**Setting the mean nearest-neighbour distance of Al2Os (I4/mmm) by adjusting the biaxial strain in the (001) plane**

This search targets a mean nearest-neighbour distance of 2.644 Å (within 0.003 Å) for Al2Os (I4/mmm) by varying the biaxial strain in the (001) plane. All runs use PBE in the unnamed code. The settings available to me were -1.6, -0.8, 0, +0.8 and +1.6 %, and I have no results in between.

The initial run at 0 % gives a value of 2.624 Å. At this point my result was too low. It is known that stretching a crystal usually moves its atoms apart, so the next setting I chose was +1.6 %, and it yielded 2.652 Å. Drawing a straight line through the two most recent results, I place the target at about +1.14 %. The calculation at +0.8 %, the closest setting available, yields 2.638 Å. I could not find a setting that reaches 2.644 Å within the tolerance. The neighbouring settings +0.8 % and +1.6 % bracket the target, yet both miss it. I report +0.8 % as the closest, at 2.638 Å, and a straight line between the two results crosses the target at roughly +1.14 %.